The volume per atom of KNbO3 (cubic perovskite) is to be brought to 12.77 Å³, within 0.02 Å³, by varying the biaxial strain in the (110) plane. Each run is a SevenNet-0+D3(BJ) calculation in SevenNet 0.13.0. Runs are possible only at the following settings: -2.25, -1.5, -0.75 and 0 %.

At 0 % the first run gives 13.14 Å³.

−0.75 % is chosen next, because the value is too high and stretching a crystal usually gives it more volume. It gives 13.02 Å³.

The last two runs give a linear estimate of about −2.31 %. At −2.25 %, the nearest available setting, the result is 12.77 Å³.

The target 12.77 Å³ is met within the tolerance, and the search ends.